At which pressure does the volume per atom of ZnCdTe2 (P3m1) reach 29.681 Å³, within 0.200 Å³? Bond-order calculations in LAMMPS are used to find out. Runs are restricted to 0, 1.5, 3 and 6 GPa, with no intermediate settings possible.

Starting from 3 GPa gives 28.802 Å³.

The value so far is too low. Since pressure lowers the volume per atom, the next run uses 1.5 GPa, which gives 29.646 Å³.

The tolerance is met, and the search concludes.